Using VASP 6.6.1 with HSE06, we search for the biaxial strain in the (0001) plane that brings the band gap of ZrHfSe3S (P3m1) to 0.79 eV within 0.02 eV. Structures were relaxed beforehand with PBE+D3(BJ). Calculations are available only at -0.75, 0, +0.75 and +1.5 %.

A first calculation at 0 % yields 0.92 eV.

This is too high, and one run does not show the direction, so a second run follows at +1.5 %. It gives 1.08 eV.

Linear estimation puts the target at about −1.22 %. The nearest setting available is −0.75 %, giving 0.78 eV.

The result lies within tolerance, so the search stops after three runs.